# Finding the share of Li replaced by Na at which LiH (rock salt) reaches a target density

Question: at which share of Li replaced by Na does the density of LiH (rock salt) reach 1.45 g/cm³, within 0.03 g/cm³? Calculations with PBEsol in GPAW answer it. Runs are possible only at 0, 25, 50, 75 and 100 %.

At 0 %, the first result is 0.82 g/cm³. The opening run takes an extreme setting. Its value comes out too low, so only the settings on one side stay in play. Next is 50 %, which gives 1.20 g/cm³. The linear estimate from the last two runs is about 83 %. We run at 75 %, the closest available setting, and get 1.34 g/cm³. A straight line through the last two runs reaches the target near 95 %. The nearest available setting is 100 %, which gives 1.46 g/cm³. The result is close enough to the target of 1.45 g/cm³. The search stops here.